For SrZrAl2O6 (P4/mmm), we seek the pressure at which the mean nearest-neighbour distance equals 1.979 Å within 0.001 Å, using rigid-ion Morse calculations in LAMMPS 22 Jul 2025. For reference, the available settings are 0, 2, 4 and 6 GPa, and no others.

At 0 GPa, the first calculation yields 1.990 Å.

The current value is too high. From physics, pressure usually brings the atoms closer together, so the search steps to 4 GPa. This gives 1.979 Å.

With this, the target of 1.979 Å is reached within the tolerance, and no further runs are needed.